### Finding the strain along [0001] under uniaxial stress at which AlBN2 (P3m1) reaches a target mean nearest-neighbour distance

The mean nearest-neighbour distance of AlBN2 (P3m1) depends on the strain along [0001] under uniaxial stress. Runs with PBE in SIESTA 5.4.2 are used to find where it comes to 1.6530 Å, within 0.0010 Å. Runs can only be done at -1.2, 0, +1.2 and +2.4 %. Nothing in between is available.

We start at 0 % and obtain 1.6558 Å. The value so far is too high. Since stretching a crystal usually moves its atoms apart, the next run moves to -1.2 %, which gives 1.6500 Å. The search ends without a setting inside the tolerance. 1.6530 Å falls between the results for -1.2 % and 0 %. Closest: 0 %, with 1.6558 Å. Interpolating linearly between the two gives roughly -0.6 %.